### Screening of crystals that contain nitrogen for a given density

The aim was to find which of 9 crystals that contain nitrogen has a density of 6.04 g/cm³, within 0.20 g/cm³. Candidates were calculated one after another using r2SCAN+D3(BJ) in VASP.

The mean atomic mass of each candidate is already known and is listed below.

| candidate | structure | mean atomic mass (u) |
|---|---|---|
| InB2AsN2 | P3m1 | 39.9 |
| GaB2N3 | R32 | 22.2 |
| Al3PN2 | Amm2 | 23.3 |
| In2AsN | P-4m2 | 79.6 |
| InAuIN | R3m | 113.2 |
| GaB3N4 | C2/m | 19.8 |
| MgGeN2 | P-6m2 | 31.2 |
| PtH12C12N2Cl4 | P-1 | 16.8 |
| InB7N8 | Imm2 | 18.9 |

The search is guided by a trend seen in earlier results for crystals that contain nitrogen. In these, a higher mean atomic mass is mostly accompanied by a higher density.

1. We started with PtH12C12N2Cl4, which gave 2.46 g/cm³.
2. With the result below the target, we turned to In2AsN, whose mean atomic mass of 79.6 u is higher. It yielded 6.27 g/cm³.
3. With the result above the target, we turned to InB2AsN2, whose mean atomic mass of 39.9 u is lower. It yielded 6.18 g/cm³.

It is therefore the crystal that was looked for. The search required three runs.